**Searching over the thickness of a film with (010) faces for a wanted mean nearest-neighbour distance of InS (Pnnm)**

For InS (Pnnm), we want to find the thickness of a film with (010) faces at which the mean nearest-neighbour distance comes to 2.5902 Å, within 0.0090 Å. We answer this with calculations using MACE-MPA-0+D3(BJ) in MACE 0.3.16. We cannot choose any setting we like here. The only ones we can run are 5.3, 10.7, 16 and 21.4 Å.

Our first calculation is at 16 Å, and the result is 2.5588 Å. The result is lower than we want, but one run cannot tell us the direction to take. We therefore make a second run at 5.3 Å, which gives 2.7410 Å.

The results at 5.3 Å and 16 Å lie on either side of the target. A setting between them, 10.7 Å, is the natural next choice. It gives 2.5845 Å. This is within the tolerance, so we stop. In total the search needed three runs.

The following table gathers the runs we have just walked through, from first to last.

```
thickness (Å)  mean nearest-neighbour distance (Å)
16                                          2.5588
5.3                                         2.7410
10.7                                        2.5845
```